Screening films that contain oxygen by electron affinity

We look among 11 films that contain oxygen for one whose electron affinity is 5.0 eV, to within 0.2 eV. Each candidate is calculated separately with PBEsol in GPAW. All structures were first relaxed with PBE. The calculations here then started from them.

The table lists the band gap of every candidate, taken from earlier calculations.

| candidate | crystal structure | film | band gap (eV) |
|---|---|---|---|
| Zr2HfO6(010) | – | 8 Å, Hf at the surface | 2.15 |
| Na4ZrCO6(100) | C2 | 14.0 Å | 2.96 |
| SiGeO4(001) | P2_1/c | 9.4 Å | 2.56 |
| CdO(110) | zinc blende | 9.1 Å | 0.56 |
| Cs2O(11-20) | R-3m | 10.6 Å | 0.60 |
| MgSiO3(0001) | R-3 | 9.1 Å | 4.14 |
| CaV2O6(110) | C2/m | 10.4 Å | 2.39 |
| ZrHfO4(100) | I-4m2 | 4.0 Å | 4.42 |
| TiSiO4(100) | Cmmm | 12.6 Å | 1.23 |
| NbNO(110) | I4_1md | 4.2 Å | 1.02 |
| Si2Ge3O10(001) | – | 7 Å, Si at the surface | 0.36 |

Earlier results for films that contain oxygen show that those with a larger band gap mostly have a smaller electron affinity. That guides the choice here. The first run, for MgSiO3(0001), gives 1.0 eV. Below target. Next is NbNO(110), with a smaller band gap of 1.02 eV. Result: 4.6 eV. The last two results, on a straight line, point to a band gap of about 0.67 eV. Cs2O(11-20) is closest with 0.60 eV and gives 1.5 eV. Cs2O(11-20) went the wrong way, against the rule of thumb. The band gap does not decide everything. We continue. Since that is too low, we pick a crystal with a smaller band gap, namely Si2Ge3O10(001) at 0.36 eV. It gives 7.1 eV. Above target. Next is CdO(110), with a larger band gap of 0.56 eV. Result: 5.2 eV. That fits, so the search stops with this crystal after five runs.